To find a crystal among 8 crystals with the Heusler structure that contain germanium whose maximum zone-centre phonon frequency without LO shift equals 120.4 cm⁻¹ within 5.0 cm⁻¹, we calculated the maximum zone-centre phonon frequency without LO shift candidate by candidate using SevenNet-l3i5 in SevenNet. Earlier calculations provide the volume per atom for each candidate, and these values are collected in the following table.

| candidate | volume per atom (Å³) |
|---|---|
| Ni2RuGe | 12.69 |
| Ru2SiGe | 13.31 |
| ZnAg2Ge | 17.76 |
| CuPd2Ge | 14.35 |
| Co2PdGe | 12.76 |
| Co2ReGe | 12.57 |
| CdAg2Ge | 19.49 |
| Co2PtGe | 12.81 |

The choice of candidates was guided by earlier results for crystals with the Heusler structure that contain germanium, in which a larger volume per atom mostly goes together with a lower maximum zone-centre phonon frequency without LO shift.

The first candidate, Co2PdGe, gives a maximum zone-centre phonon frequency without LO shift of 244.3 cm⁻¹.

The value exceeds the target, and we therefore selected CdAg2Ge, whose volume per atom of 19.49 Å³ is larger. Its calculation gives 122.6 cm⁻¹.

Its value matches the target of 120.4 cm⁻¹ within the tolerance, so this is the crystal that was sought.